Adjusting the biaxial strain in the (0001) plane until Cd3Hg2Se2S3 (R3m) has the required density

The question is which biaxial strain in the (0001) plane gives Cd3Hg2Se2S3 (R3m) a density of 5.952 g/cm³, to within 0.007 g/cm³. I answered it with PBE calculations in VASP 6.6.1. Runs are only available at -1.5, -1, -0.5 and 0 %.

First run at 0 %, result 5.902 g/cm³.

Since stretching a crystal usually lowers its density and the value so far is too low, −0.5 % is the next setting to try. It gives 5.936 g/cm³.

That moved the right way but too little. At −1 % I get 5.971 g/cm³.

So the search ends without a match. Between neighbouring settings −1 % and −0.5 % the result passes 5.952 g/cm³, but neither is close enough. Best is −0.5 %, giving 5.936 g/cm³. Interpolating linearly, 5.952 g/cm³ would be reached at about −0.73 %.